**Screening of crystals that contain potassium for a target formation energy**

This section searches 11 crystals that contain potassium for a formation energy of -2.63 eV/atom, within 0.06 eV/atom. Calculations are done individually with VASP 6.6.1, using PBE+U.

The following table lists the candidates with their mean atomic masses, which are known beforehand.

```
candidate   structure  mean atomic mass (u)
K2CoSi2O6      C222_1                    26
K2Cr6O13         C2/m                    28
K2Mn2CoO4        C2/c                    35
KEu2GaP2         Ibam                    79
K2Ni3SnF12       R-3m                    33
K2FeS2O6         C2/m                    27
Rb4K2Fe2O5       C2/m                    47
KCdNiF6          Imma                    36
RbK2CrF7       P4/mbm                    32
KMnAgO2          Ama2                    47
RbK5Mn2O7          Pc                    34
```

Among crystals that contain potassium, a higher mean atomic mass has mostly been found together with a higher formation energy in earlier results. This trend is used to select candidates.

For RbK2CrF7, the first candidate, the calculated formation energy is -2.97 eV/atom.

Too low. Moving to a higher mean atomic mass, the next run is KCdNiF6 (mean atomic mass 36 u), with a result of -2.41 eV/atom.

From a straight line through the two most recent results, the target lies at a mean atomic mass of about 34 u. The next run is therefore RbK5Mn2O7 (mean atomic mass 34 u), giving -1.75 eV/atom.

With RbK5Mn2O7 the deviation increased, against the expected trend. The mean atomic mass alone does not account for the result, so further runs follow. Since the value is above the target, K2Ni3SnF12 is chosen next for its lower mean atomic mass of 33 u. It yields -2.64 eV/atom.

This meets the target of -2.63 eV/atom, so the search ends with this crystal after four runs.